We determine the strain along [001] under uniaxial stress at which the density of TiVCN (P4/mmm) reaches 5.868 g/cm³ within 0.005 g/cm³, using GFN1-xTB calculations in tblite. Runs are available at 0, +1, +2 and +3 % and at no intermediate values.

A first calculation at +3 % returns 5.805 g/cm³. Because stretching a crystal usually lowers its density, a result that is too low points to +1 % as the next setting. This run gives 5.865 g/cm³. Agreement with the target of 5.868 g/cm³ is within the tolerance, which concludes the search after two runs.